Pressure and the elastic constant C44 of BP (zinc blende)

At which pressure does the elastic constant C44 of BP (zinc blende) reach 219.6 GPa, within 2.0 GPa? PBE calculations in Quantum ESPRESSO answer this. Calculations are available only at 0, 5, 10 and 20 GPa.

A first calculation at 0 GPa yields 184.7 GPa. Because the first run, at the end of the range, gave too low a value, all remaining candidates lie on one side. The next is 5 GPa, with a result of 194.7 GPa. By linear estimate from the last two runs, the target lies near 17.5 GPa. The run at 20 GPa, the closest setting available, gives 218.9 GPa. This satisfies the tolerance. No more settings are tried.